Among 10 crystals of the NiAs type, one with a maximum zone-centre phonon frequency without LO shift of 282.6 cm⁻¹, within 20.0 cm⁻¹, is sought. Calculations with PBE in CP2K are run one candidate at a time. For each candidate, earlier calculations provide the volume per atom. These values are given in the table.

```
candidate  volume per atom (Å³)
CoTe                      18.09
FePd                      14.06
NiS                       13.41
PtSb                      21.79
NiAs                      14.69
TaN                       10.77
LiAu                      19.05
PtPb                      23.50
PdSe                      18.94
MoN                       10.17
```

Earlier results for crystals of the NiAs type show a trend. Those with a larger volume per atom mostly have a lower maximum zone-centre phonon frequency without LO shift. We use this to guide the choice.

The search begins with MoN. Its maximum zone-centre phonon frequency without LO shift is 553.3 cm⁻¹. Too high. A crystal with a larger volume per atom is next. CoTe has 18.09 Å³ and gives 201.1 cm⁻¹. A straight line through the last two points suggests a volume per atom of about 16.26 Å³. The candidate left that comes nearest is NiAs, with 14.69 Å³. It gives 283.2 cm⁻¹. The result is close enough to the target of 282.6 cm⁻¹. This crystal is the answer, found after three runs.